**Selecting from crystals of space group R3m that contain phosphorus by minimum direct gap**

Which of 8 crystals of space group R3m that contain phosphorus has a minimum direct gap of 1.15 eV, within 0.04 eV? We calculate the minimum direct gap for one candidate at a time, with HSE06 in the unnamed code. All structures are first relaxed with r2SCAN. Only then do we compute the values. The mean atomic mass needs no new calculation. The table shows it for each candidate.

| candidate | mean atomic mass (u) |
|---|---|
| AlIn3As2P2 | 72.90 |
| In7As6P | 91.73 |
| Ga7As6P | 69.18 |
| AlIn4As2P3 | 72.90 |
| Al7As6P | 47.81 |
| Ga4In3P7 | 60.01 |
| AlIn4P5 | 64.11 |
| AlGa4As2P3 | 54.86 |

Among crystals of space group R3m that contain phosphorus, a higher mean atomic mass mostly goes with a smaller minimum direct gap, as earlier results show. This guides our next pick. Candidate one is Ga7As6P. The calculation gives 1.51 eV. Above the target. Next comes AlIn4As2P3, with a higher mean atomic mass of 72.90 u. It gives 1.15 eV. This is the crystal we are looking for, so the search ends.